The question was at which share of Mg replaced by Ca the lattice parameter c of Mg4OF6 (P4_2/nmc) would reach 5.456 Å, within 0.030 Å, and we answered it with PBEsol calculations in VASP 6.6.1. Only the settings 0, 12.5, 50, 75 and 100 % are admissible for the calculations.

Our first try was at 0 %, which came out at 4.885 Å.

That first run, at the outermost setting, gave a value that was too low. Nothing lay past it, so we went the other way to 12.5 %, and the result was 4.926 Å.

That step went the right way but not far enough, so we went further, to 75 %. It gave 5.295 Å.

The last change helped but fell short, so the next run went further, at 100 %, and gave 5.443 Å.

That was within the tolerance, so we stopped there.